## Matching a target transverse speed of sound within a set of crystals of space group P3m1

The question is which of 14 crystals of space group P3m1 reaches a transverse speed of sound of 1.24 km/s within 0.10 km/s. Calculations with PET-OMAD-S in UPET address one candidate at a time. For each candidate the mean atomic mass is known in advance:

```
candidate    mean atomic mass (u)
Ti2MoCN2                       39
AlB2SbAs2                      53
Be5CdSe6                       53
Hg4Te2SeS                     146
Ga2In4As3P3                    76
TaNb3Si2C6                     49
Zr2Si4Ge3C3                    46
AlGaPN                         35
Cu2AgRu                        84
ZnCdTe2                       108
Al5GaPN5                       25
ZrHf2C2N                       81
Zn3Cd3Se5S                     80
TaNbC2                         74
```

Among crystals of space group P3m1, a higher mean atomic mass mostly goes with a lower transverse speed of sound, according to earlier results. The search uses this. First candidate: Zn3Cd3Se5S. Its transverse speed of sound is 1.92 km/s. A candidate with a higher mean atomic mass should bring the value down. The next one is ZnCdTe2, whose mean atomic mass is 108 u, and it gives 1.73 km/s. Too high. Next is Hg4Te2SeS, with the higher mean atomic mass of 146 u, giving 1.23 km/s. This crystal satisfies the search for 1.24 km/s. Total: three runs.